Here we search 13 crystals of four elements for one with a transverse speed of sound of 2.48 km/s, with a tolerance of 0.07 km/s. Each step is a MACE-MPA-0+D3(BJ) calculation in MACE 0.3.16 for a single candidate. Each candidate's mean atomic mass is known in advance and appears in the table.

```
candidate            mean atomic mass (u)
ScHf2AlO7 (C2)                         49
ScGa2InO6 (Cm)                         40
Ti4Co4Sb3As (P-43m)                    72
Al2In2As3P (Pmm2)                      67
ScNbGe2O8 (I-4m2)                      34
InAgPt3O8 (R3m)                        72
YAlGaN3 (P2_1)                         38
MgSiAs2O8 (Amm2)                       28
Ga8GeSnO16 (P-1)                       39
HfAl2PbO6 (P4/mmm)                     54
SiGe2SnO8 (Imm2)                       35
NbCu3Te2S2 (Cmm2)                      75
MgZn3CdS5 (R3m)                        49
```

A useful pattern from earlier results: among crystals of four elements, a higher mean atomic mass mostly comes with a lower transverse speed of sound. We will use this as a guide.

Our first calculation is for ScHf2AlO7, with a result of 3.31 km/s. The result is above the target. Following the rule of thumb, we move to a higher mean atomic mass and choose Al2In2As3P (67 u), which gives 2.48 km/s. This crystal matches the target closely enough, and the search is complete.